Sought: the pressure at which the lattice parameter c of BaHfAl2O6 (P4/mmm) reaches 7.37 Å, within 0.01 Å. This is answered by calculations with r2SCAN in VASP. Only the settings 0, 2.5, 5 and 7.5 GPa can be used for runs.

The first run is made at 0 GPa. Result: 7.44 Å. So far the result is too high. It is known that pressure usually shortens the lattice parameters. The next setting was therefore 2.5 GPa, which gave 7.41 Å. A linear estimate from the last two runs puts the target near 5.8 GPa. The closest setting available is 5 GPa, which gives 7.38 Å. This is within the tolerance of the target, and the search ends.